Which of 10 crystals that contain oxygen has a mean nearest-neighbour distance of 1.913 Å, within 0.010 Å? The mean nearest-neighbour distance is calculated with CHGNet 0.3.0+D3(BJ) in the chgnet package, one candidate at a time.

Each candidate is listed with its known mean atomic mass:

```
candidate       structure  mean atomic mass (u)
ZnWO4                C2/c                    52
Ba2TiSnO6            Pmm2                    54
ZrHfO4               Pmmn                    56
LaAlO3               R-3c                    43
Ba2HfTiO6           Fm-3m                    60
NaLi3Ta2Nb2O12         Cm                    39
LaAl2BiO6             R32                    50
BiClO              P4/nmm                    87
Sr2TiSnO6            I4/m                    44
La4NiO8              Cmmm                    57
```

Earlier results for crystals that contain oxygen show that a higher mean atomic mass mostly goes with a larger mean nearest-neighbour distance. This guides the choice of candidates. The first candidate is BiClO, with a mean nearest-neighbour distance of 2.576 Å. Too high. Next is a crystal with a lower mean atomic mass: LaAlO3, at 43 u. It gives 2.025 Å. This is too high, so the next candidate has a lower mean atomic mass: NaLi3Ta2Nb2O12, with 39 u. It gives 1.912 Å. That is close enough to the target, and this crystal is the one looked for.